### Crystals of space group P-6m2: selection of a candidate by bulk modulus

The question addressed is which of 12 crystals of space group P-6m2 reaches a bulk modulus of 349 GPa, within 10 GPa. The bulk modulus is obtained candidate by candidate from PET-OMat-S calculations in UPET. For each candidate, the mean nearest-neighbour distance is available from earlier calculations. The values are as follows.

```
candidate   mean nearest-neighbour distance (Å)
NiPd2IrGe2                                 2.52
Sr7Mg                                      4.09
TaNb4C5                                    2.28
ScTiInC                                    2.43
Mn3GaFe3Bi                                 2.55
TaNbCo4                                    2.50
WP2                                        2.28
Hf2Nb3N5                                   2.26
Lu2NiSi3                                   2.52
NbMo3N4                                    2.18
Ag3Au3Sb2                                  2.98
RbTl6Au4                                   3.05
```

Earlier results for crystals of space group P-6m2 show that those with a larger mean nearest-neighbour distance mostly have a lower bulk modulus. This guides the choice of candidates.

Starting with Lu2NiSi3, one obtains a bulk modulus of 99 GPa.

As the result falls short of the target, the next candidate should have a smaller mean nearest-neighbour distance. NbMo3N4, at 2.18 Å, is chosen and yields 345 GPa.

The search among the crystals is therefore complete, with this crystal meeting the target of 349 GPa.